### Finding a crystal with a given minimum direct gap among crystals that contain magnesium

Among 10 crystals that contain magnesium, which one has a minimum direct gap of 6.066 eV, within 0.100 eV? Calculations with G0W0@PBE in ABINIT 10.8.3 check one candidate at a time. Before these calculations, the structures were relaxed with PBE+D3(BJ).

The candidates and their known mean atomic mass are listed here.

| candidate | structure | mean atomic mass (u) |
|---|---|---|
| MgCl2 | Pmma | 31.7 |
| MgCl2 | P-4m2 | 31.7 |
| MgZnCl4 | P2/m | 38.6 |
| MgI2 | CdI2 type | 92.7 |
| MgH2O2 | P-3m1 | 11.7 |
| MgCl2 | CdI2 type | 31.7 |
| Mg2IBr3 | P3m1 | 69.2 |
| MgBr2 | CdI2 type | 61.4 |
| MgCl2 | Cmcm | 31.7 |
| MgIBr | P3m1 | 77.0 |

For crystals that contain magnesium, those with a higher mean atomic mass mostly have a smaller minimum direct gap. This guides the choice.

The calculation for MgH2O2 comes first. It gives a minimum direct gap of 7.435 eV. The value is too high. A higher mean atomic mass should help, so we try MgZnCl4 (38.6 u). It gives 6.512 eV. The result is above the target. We pick a crystal with a higher mean atomic mass. This is MgBr2, at 61.4 u. It gives 6.436 eV. Too high. Next is Mg2IBr3, whose mean atomic mass is higher (69.2 u). The result is 4.775 eV. Result: no crystal found. The runs so far and the search rule place the mean atomic mass between 61.4 u and 69.2 u. No untried candidate lies in that range. The closest value came from MgBr2, with 6.436 eV.